Runs with LDA in GPAW 26.7.0 are used to locate the biaxial strain in the (001) plane at which the in-plane stress of Fe (bcc) equals 5.280 GPa, within 0.500 GPa. Settings that can be run are limited to -1.6, -0.8, +0.8 and +1.6 %.

At -0.8 % the first run gives -2.719 GPa.

The value is too low. More stretching needs more tensile stress, so the search moves to +0.8 %, which gives 2.713 GPa.

From a linear estimate through the last two points, the target lies at about +1.56 %. The nearest setting available is +1.6 %, which gives 5.493 GPa.

The target was 5.280 GPa, and this result is within tolerance. Done.